Finding the biaxial strain in the (0001) plane at which Ga2In2Se3S (P3m1) reaches a target strain normal to the plane

Which biaxial strain in the (0001) plane gives Ga2In2Se3S (P3m1) a strain normal to the plane of 0.64 %? We accept results within 0.10 %. The calculations use the unnamed code with PBE+D3(BJ). The choice is limited to -2, -1, +1 and +2 %. A run at a setting in between is not possible.

At −2 %, the first run gives 1.28 %. With the value too high, and knowing that a crystal that is stretched in a plane usually gets thinner across it, we choose −1 %. This run gives 0.65 %. This is close enough to 0.64 %. The search ends after two runs.